We search 10 crystals of three elements for one with a density of 4.4 g/cm³, allowing 0.3 g/cm³ either way. Each candidate is calculated on its own, with MACE-MPA-0 in MACE. The mean atomic mass is already known for every candidate. Here it is:

```
candidate  structure  mean atomic mass (u)
FeRuP           Amm2                 62.63
BaLi2O2     I4_1/amd                 36.64
Al3Ni2Ag3       P4mm                 65.24
CoPtSi2         P2_1                 77.55
Ta6NbC7         Immm                 90.19
Al6AgAu       P4/mmm                 58.34
Mg3Zn2O5      I4/mmm                 28.37
Ca2Bi2O5      P2_1/c                 64.23
Ga2CdS4          I-4                 54.30
SiGe7Sn2          Cm                 77.39
```

For crystals of three elements, a higher mean atomic mass mostly goes with a higher density, as earlier results show. That helps us decide which candidate to try.

We start with Al3Ni2Ag3. Its density comes out as 7.2 g/cm³.

Since the result is too high, the next candidate should have a lower mean atomic mass. We take Ga2CdS4 (54.30 u) and get 3.8 g/cm³.

If we draw a straight line through the last two results, the target falls at a mean atomic mass of about 56.23 u. The closest remaining candidate is Al6AgAu (58.34 u), which gives 5.9 g/cm³.

This search ends without finding the crystal we wanted. According to the results so far and the rule we used to choose candidates, its mean atomic mass should lie between 54.30 u and 58.34 u. None of the untried candidates has a mean atomic mass in that range. Over all three runs, the closest result was the one for Ga2CdS4, at 3.8 g/cm³.